For SrCuSb (P6_3/mmc), the strain along [0001] under uniaxial stress giving a density of 5.812 g/cm³, within 0.008 g/cm³, was sought. The runs used r2SCAN in VASP. Runs were available for -2, -1, 0, +1 and +2 %, and only for these.

The first run, at +2 %, gave 5.696 g/cm³. +1 % was run next and gave 5.736 g/cm³. It lay on the side indicated by physics, since stretching a crystal usually lowers its density and the value so far had been too low.

The straight line through the last two points crossed the target at about -0.9 %. At -1 %, the nearest setting, the result was 5.812 g/cm³. That met the target: at -1 %, the result was 5.812 g/cm³, after three runs in all.

Every run mentioned above appears in the table that follows, ordered as it was carried out.

```
strain (%)  density (g/cm³)
2                     5.696
1                     5.736
-1                    5.812
```